Which of 11 crystals of space group P4/mmm that contain lead has a maximum zone-centre phonon frequency without LO shift of 206.90 cm⁻¹, within 30.00 cm⁻¹? The maximum zone-centre phonon frequency without LO shift is calculated for one candidate at a time, with PET-MAD-S 1.6 in UPET 0.3.1. Each candidate's mean atomic mass is available beforehand and is shown in the table.

| candidate | mean atomic mass (u) |
|---|---|
| CaMg2Pb | 74.0 |
| SnPbTe2 | 145.3 |
| HgSnPb2Te4 | 155.5 |
| SnPbB12 | 32.5 |
| NaTlPb2I6 | 140.3 |
| CaPbF4 | 53.9 |
| Na2SnPbI6 | 113.3 |
| VInPb2O6 | 67.6 |
| TlPt5Pb | 198.1 |
| Rb2CdPbBr6 | 97.0 |
| CsRbPb2I6 | 139.4 |

For crystals of space group P4/mmm that contain lead, earlier results indicate that a higher mean atomic mass mostly goes with a lower maximum zone-centre phonon frequency without LO shift, and the choice of candidates is guided by this. The first candidate is Rb2CdPbBr6, and its maximum zone-centre phonon frequency without LO shift comes out as 171.92 cm⁻¹. The result falls short of the target. The next candidate therefore has a lower mean atomic mass: CaMg2Pb (74.0 u), which gives 195.48 cm⁻¹. With this value the target of 206.90 cm⁻¹ is met within the tolerance, and this crystal is taken as the one sought.